Ga4Tl4Se5S3 (P3m1): the biaxial strain in the (0001) plane required for a given mean nearest-neighbour distance

The question was at which biaxial strain in the (0001) plane the mean nearest-neighbour distance of Ga4Tl4Se5S3 (P3m1) reaches 2.556 Å, within 0.002 Å. It was answered by calculations with LDA in SIESTA. The settings at which runs are possible are limited to -2, -1, 0, +1 and +2 %.

The search was started at 0 %, where 2.540 Å was obtained. Because the result so far was too low and stretching a crystal usually moves its atoms apart, +1 % was chosen next. It gave 2.549 Å. A straight line through the last two runs reaches the target at about +1.8 %. The nearest available setting, +2 %, was run next and gave 2.556 Å. The tolerance is met by this value, so the search was concluded.